### Target elastic constant C11 among crystals that contain magnesium

Candidates are taken from 15 crystals that contain magnesium and calculated one by one with UPET at the PET-OMAD-S level, until one has an elastic constant C11 within 2.00 GPa of 110.20 GPa. For each candidate, the mean nearest-neighbour distance from earlier calculations is listed below.

```
candidate          mean nearest-neighbour distance (Å)
Mg3P (Cu3Au type)                               2.9773
KNaMg2As2 (P4mm)                                2.8846
Mg2SiGeSe6 (R3)                                 2.4660
Mg4Sc (I4/m)                                    3.0992
MgCdTe2 (R3m)                                   2.7970
Mg2CdAsP (P3m1)                                 2.6526
MgGaAgPt (F-43m)                                2.7402
Y3Mg2In (P-3m1)                                 3.1936
Mg2Cd2HgTe5 (R3m)                               2.7990
MgGeAsP (R3m)                                   2.4176
BaMg2P2 (P-3m1)                                 2.7491
MgZn2CdS4 (R3m)                                 2.3629
MgAl2GeN4 (I-4)                                 1.9089
Mg3In2 (R-3m)                                   3.0190
MgGa3Pt (I4mm)                                  2.5808
```

The choice of the next candidate follows a trend seen in earlier results for crystals that contain magnesium: a larger mean nearest-neighbour distance mostly comes with a lower elastic constant C11. MgCdTe2 is calculated first. Result: 56.68 GPa. The result falls short of the target. The next choice, Mg2SiGeSe6, has a smaller mean nearest-neighbour distance of 2.4660 Å and gives 111.25 GPa. This crystal is the one that was looked for.